**Finding the strain along [1-100] under uniaxial stress at which Zn2SeS (R3m) reaches a target band gap**

The question: at which strain along [1-100] under uniaxial stress does the band gap of Zn2SeS (R3m) reach 1.11 eV, within 0.01 eV? We answer it with LDA calculations in VASP 6.6.1. The structures used here come from an earlier relaxation with PBE. Runs are possible only at 0, +0.75, +1.5 and +2.25 %.

First run: +1.5 %. Result: 1.08 eV. The value is too low. We do not yet know the direction, so we try +2.25 %. This gives 1.05 eV. From the last two runs, a linear estimate gives about +0.75 %. The closest setting we can use is +0.75 %. This gives 1.11 eV. This is within the tolerance. The search ends after three runs.